# Selecting one of the crystals of space group P4/mmm by its elastic constant C11

The aim is to find, among 15 crystals of space group P4/mmm, a crystal whose elastic constant C11 is 93 GPa within 10 GPa. Each candidate is calculated in turn with PBE in the unnamed code.

Earlier calculations provide the volume per atom for every candidate. The following table collects these values.

```
candidate   volume per atom (Å³)
BaSnSO2                     18.5
NaSc2AgTe4                  26.9
CaMgZr2P4                   19.7
YCd4AsO4                    17.4
Cr2CN                        8.7
SrCaTa2O6                   13.2
Ti2MnCo                     13.1
Al2CoPt                     13.2
SrCaSn2O6                   13.6
CaHfAl2O6                   10.0
LaZr2CuO6                   14.0
Cd2AgCCl                    18.9
InNi2Ag                     14.8
NiAg                        14.3
NbRuPb2O6                   13.2
```

For crystals of space group P4/mmm, earlier results link the volume per atom to the elastic constant C11. Those with a larger volume per atom mostly have a lower elastic constant C11. The search makes use of this trend.

The first calculation, for SrCaTa2O6, gives 385 GPa. Since the value is too high, NaSc2AgTe4 is taken next for its larger volume per atom of 26.9 Å³. The result is 98 GPa. This crystal is the one that was sought. Its value matches the target of 93 GPa within the tolerance.